The density of states near the Fermi level of ZrW2Mo (P2/m) was to be brought to 0.77 states/eV per atom, within 0.01 states/eV per atom, by choice of the pressure. The runs used LDA in Elk. The structures used here came from an earlier relaxation with PBE. Only the settings 0, 5, 10 and 20 GPa were available for the runs.

At 20 GPa, the first run gave 0.66 states/eV per atom. After the first run at an extreme setting gave a value that was too low, the search was limited to settings on one side. The result for 5 GPa was 0.74 states/eV per atom. From the last two runs, a linear estimate pointed to about -0.6 GPa. At 0 GPa, the nearest setting available, the result was 0.77 states/eV per atom. The value lay within the tolerance, which ended the search.